**Setting the minimum direct gap of BN (P6_3/mmc) through the strain along [1-100] under uniaxial stress**

Take BN (P6_3/mmc). We change its strain along [1-100] under uniaxial stress until the minimum direct gap is 3.52 eV, within 0.01 eV. The calculations are rev-vdW-DF2, done in Quantum ESPRESSO. The catch is that runs exist for 0, +1.2, +2.4 and +3.6 % and for nothing in between.

The first run is at 0 %. It gives 3.57 eV.

With the extreme setting yielding an excessive value in the first run, the remaining candidates all lie on a single side. The subsequent calculation at +1.2 % returns 3.52 eV.

That is close enough to the target. The search took two runs.